### Which of the crystals of four elements has the formation energy I need

Among 8 crystals of four elements, I wanted one with a formation energy of -0.1521 eV/atom, to within 0.0200 eV/atom. The formation energy was calculated with PBE in GPAW for one candidate at a time.

The volume per atom of each candidate is already known from earlier calculations, and I list it in the table below.

| candidate | structure | volume per atom (Å³) |
|---|---|---|
| TiNbCN | P4/mmm | 10.45 |
| AlGaIn2Sb4 | Fmm2 | 32.92 |
| ZrHfSiC | P4/mmm | 16.18 |
| In4TeSe2S | Cm | 29.59 |
| LiBe2GePb | P4/nmm | 17.05 |
| Nb2AlCoS2 | Pm | 15.35 |
| Na2Tl2PBr | P4mm | 30.22 |
| Zn7Hg2Te6S3 | Cm | 27.58 |

Earlier results for crystals of four elements show that those with a larger volume per atom mostly have a higher formation energy. I used this to guide the choice. I started with Na2Tl2PBr, which gives -0.4541 eV/atom. Since the result is below the target, I picked AlGaIn2Sb4, with a larger volume per atom of 32.92 Å³. Its result is -0.1437 eV/atom. That is close enough to -0.1521 eV/atom, so the search ends with this crystal.